Goal: find the strain along [110] under uniaxial stress at which the phonon-limited electron mobility at 300 K across the stress of GaAs (zinc blende) reaches 9651.9 cm²/(V s), within 70.0 cm²/(V s). Calculations with PBEsol in Quantum ESPRESSO 7.5 are used to answer this. The mobility also draws on other calculations: HSE06 bands from VASP, and GGA electron–phonon couplings from Quantum ESPRESSO. Runs can be done at -2.4, -1.2, 0, +1.2 and +2.4 % only.

Run 1, at 0 %, comes out at 9123.5 cm²/(V s).
This falls short of the target, but a single result does not fix the direction, so the second calculation is placed at +1.2 %. It comes out at 9664.1 cm²/(V s).
That is within tolerance, so the search stops here.
By interpolation, the setting for exactly 9651.9 cm²/(V s) is about +1.17 %.